On the share of Se replaced by Te at which Bi2SeO2 (I4/mmm) attains a set lattice parameter a

The share of Se replaced by Te is to be found at which Bi2SeO2 (I4/mmm) has a lattice parameter a of 3.88 Å, within 0.01 Å. Calculations are done with r2SCAN+D4 in the unnamed plane-wave code. Only the settings 0, 25, 50, 75 and 100 % can be used for runs.

The search begins at 75 %, which gives 3.95 Å. This is too high. With one run, the direction is not yet known, so a second run is made at 25 %, giving 3.91 Å.

Not far enough yet. Continuing in the same direction, the run at 0 % gives 3.88 Å. With this, the target of 3.88 Å is matched within the tolerance. The search ends here.